To find the share of P replaced by Si at which B6AsP5 (Cm) attains a distance to the site's neighbours of 1.985 Å, within 0.001 Å, we performed a series of GFN1-xTB calculations with tblite 0.8.0. Since runs are possible only at 0, 6.67, 10 and 20 %, the answer is restricted to these values.

The search started from 20 %, which gives a value of 2.008 Å.

With the first run at the edge of the range giving too high a value, the search could continue in one direction only, and the run at 6.67 % then gave 1.983 Å.

The target therefore lies between the results at 6.67 % and 20 %, so the next calculation was made at 10 %, between the two. It gives 1.985 Å.

With 1.985 Å at 10 %, the target is met, and the search was completed in three runs.